At which pressure does Ga2TeS2 (I4_1md) reach a lattice parameter a of 6.9747 Å, within 0.0100 Å? Runs with PET-OMat-S+D3(BJ) in UPET 0.3.1 answer this. Only 0, 1, 2 and 4 GPa are open for calculation.

First run at 0 GPa gives 7.0464 Å.

Current result: too high. Because pressure usually shortens the lattice parameters, 1 GPa is the setting to try next. The run gives 6.9725 Å. This result is close enough to 6.9747 Å, and the search ends.